The question was at which share of Al replaced by In the density of AlP (zinc blende) reaches 4.790 g/cm³, within 0.100 g/cm³. It was answered by calculations with WC in Quantum ESPRESSO. Runs can only be carried out at the following settings: 0, 25, 50, 75 and 100 %.

At 50 %, the first run gave 3.717 g/cm³. Too low a value was obtained, and one run does not show which way to go. A second run at 100 % gave 4.765 g/cm³. The target of 4.790 g/cm³ is met within the tolerance, so no further runs were needed.